Finding the share of Ga replaced by In at which Ga2SbAs (P-4m2) reaches a target lattice parameter a

We sought the share of Ga replaced by In at which the lattice parameter a of Ga2SbAs (P-4m2) reaches 4.24 Å, within 0.01 Å, using PBEsol calculations in VASP 6.6.1. Within this study, runs can be made at 0, 25, 50, 75 and 100 % and at no other setting.

Our initial setting of 75 % gives 4.39 Å. A second run at 50 %, made because the first value was too high and the direction not yet known, yields 4.30 Å. From a straight line through the two most recent points, the target lies at roughly 33 %. At 25 %, the closest setting available, we obtain 4.24 Å. Since this result is within the tolerance, no further runs were needed. In total, the search took three runs.

For completeness, the table below gives every run described above in chronological order.

```
share replaced (%)	a (Å)
75	4.39
50	4.30
25	4.24
```